### Finding a crystal with a given density among crystals that contain carbon

Here is a search problem. Which of these 14 crystals that contain carbon has a density of 4.780 g/cm³ to within 0.300 g/cm³? We answer it with SevenNet at the SevenNet-l3i5 level, one candidate after another. The candidates and their known mean atomic mass are as follows.

| candidate | structure | mean atomic mass (u) |
|---|---|---|
| HfVSiC | R3m | 67 |
| NbWCN | Pmn2_1 | 76 |
| NaLiB2C2 | P-6m2 | 13 |
| ZrTa2C3 | Immm | 82 |
| Ti7NbC4 | R3m | 40 |
| Ti2GeC | P6_3/mmc | 45 |
| Cr2Mo2C3 | C2/m | 47 |
| TiTa2NbC4 | C2/m | 69 |
| Ta2Nb2CN3 | Cm | 75 |
| Zr6CN5 | C2/m | 52 |
| Ti3InC | Pm-3m | 54 |
| Hf3Mo3Si2C4 | P-3m1 | 77 |
| VMoC2 | R-3m | 43 |
| ZrTa2Si9C12 | P31m | 35 |

Among crystals that contain carbon, a higher mean atomic mass has mostly gone with a higher density in earlier results, which tells us where to look. First up is NbWCN, with a result of 11.669 g/cm³. Since the result exceeds the target, the next candidate has a lower mean atomic mass. This is ZrTa2Si9C12 (35 u), which gives 5.079 g/cm³. So ZrTa2Si9C12 is our answer, with 5.079 g/cm³. We reached it in two runs.